Goal of this search: a mean nearest-neighbour distance of 1.9172 Å for TiWO5 (Amm2), with a tolerance of 0.0006 Å. The setting varied is biaxial strain in the (100) plane. Calculations use MACE-MPA-0 in MACE 0.3.16. The choice of settings is fixed. Calculations can be done at -0.75, 0, +0.75 and +1.5 %, and at no other values.

We start at +1.5 %. The result is 1.9201 Å. Our value is too high. Because stretching a crystal usually moves its atoms apart, the search moves toward +0.75 %. That run gives 1.9176 Å. That is close enough to 1.9172 Å. The search stops after two runs.